Target: a formation energy of -1.194 eV/atom ± 0.100 eV/atom, sought among 14 crystals of three elements. Each candidate is a separate MACE-MPA-0+D3(BJ) calculation in MACE 0.3.16.

Values of mean nearest-neighbour distance from earlier calculations are listed for every candidate below.

| candidate | structure | mean nearest-neighbour distance (Å) |
|---|---|---|
| Si2GeO6 | C222 | 1.6321 |
| ZrTiO4 | P2_1 | 1.9980 |
| CuAgS | Cmcm | 2.3142 |
| GePbAs2 | Cm | 2.6038 |
| Mg2BrCl3 | C2/m | 2.5334 |
| Al3AsP2 | I-4m2 | 2.3754 |
| SrCd2O3 | Immm | 2.2980 |
| In2PN | R3m | 2.2976 |
| LaYO3 | C2/m | 2.3062 |
| Sb2Te2Se | P-1 | 2.9338 |
| ZrSiSe | P4/nmm | 2.6796 |
| SiSeS | P3m1 | 2.3569 |
| ScAlO3 | P3m1 | 1.8893 |
| SrCaO4 | C2/m | 1.8185 |

For crystals of three elements, earlier results link a larger mean nearest-neighbour distance to a higher formation energy in most cases, so candidates were chosen with this in mind. A first calculation for Si2GeO6 returns -2.571 eV/atom. With the result too low, the next choice is ZrTiO4, which has a larger mean nearest-neighbour distance (1.9980 Å). The calculation gives -3.353 eV/atom. The rule of thumb fails for ZrTiO4: its result is further from the target than before. Mean nearest-neighbour distance therefore cannot be the only factor, and the search continues. As the result falls short of the target, the next candidate has a larger mean nearest-neighbour distance. Mg2BrCl3 (2.5334 Å) yields -2.017 eV/atom. Draw a straight line through the last two results. It reaches the target near a mean nearest-neighbour distance of 2.8632 Å. The closest remaining candidate is Sb2Te2Se (2.9338 Å), and it gives -0.193 eV/atom. On a linear estimate the target corresponds to a mean nearest-neighbour distance of about 2.7141 Å. Among those left, ZrSiSe lies closest with 2.6796 Å. Its result is -1.212 eV/atom. That matches -1.194 eV/atom closely enough, so the search stops after five runs.